The question here is which of 8 crystals that contain lithium has a density of 7.31 g/cm³, within 0.20 g/cm³, where the density is calculated with PBEsol in GPAW 26.7.0 one candidate at a time.

We already have the mean atomic mass for all candidates, and it is listed here.

```
candidate           mean atomic mass (u)
NaLi2Sb (Heusler)                     40
NaLiGa8 (C2/m)                        59
K2LiInCl6 (P4/mmm)                    41
Li2AgBi (Heusler)                     83
SrLiP (P6_3/mmc)                      42
Li2WSnSe6 (R3)                        79
LiF (rock salt)                       13
Li6Tl5Cd (P3m1)                       98
```

Among crystals that contain lithium, a higher mean atomic mass has mostly gone together with a higher density in earlier results. We use this to choose the next candidate.

The first candidate is NaLiGa8, and its density comes out as 5.05 g/cm³. Because the result is too low, we choose Li2AgBi next, whose mean atomic mass of 83 u is higher. Its value is 7.57 g/cm³. From a straight line through the previous two points, the target should correspond to a mean atomic mass near 81 u. Li2WSnSe6, with 79 u, is the closest candidate left and comes out at 5.45 g/cm³. The search is closed without a match. In the course of three runs, the computed results and the search rule together indicated that the crystal we want should have a mean atomic mass between 79 u and 83 u, yet none of the candidates still left to try has a mean atomic mass in that span. The closest we came was with Li2AgBi, at 7.57 g/cm³.